The aim is a minimum direct gap of 0.65 eV for SnSe2 (CdI2 type), within 0.01 eV, by changing the strain along [1-100] under uniaxial stress. Each setting was calculated with PBE+D3(BJ), using VASP. One thing to be aware of is that the setting cannot be varied freely. Runs are possible at 0, +0.5, +1 and +1.5 % and at no other values.

The first run, at 0 %, gives 0.81 eV.

Starting at an extreme setting has a useful consequence here: the value was too high, so every remaining candidate lies on the same side. The next run used +1 % and returned 0.70 eV.

Drawing a straight line through the last two results puts the target at roughly +1.45 %. The closest setting I could use is +1.5 %, and it gives 0.65 eV.

That is close enough: +1.5 % gives 0.65 eV, and the target of 0.65 eV is met after three runs.

For reference, here is every run in the order it was done.

```
strain (%)  minimum direct gap (eV)
0                              0.81
1                              0.70
1.5                            0.65
```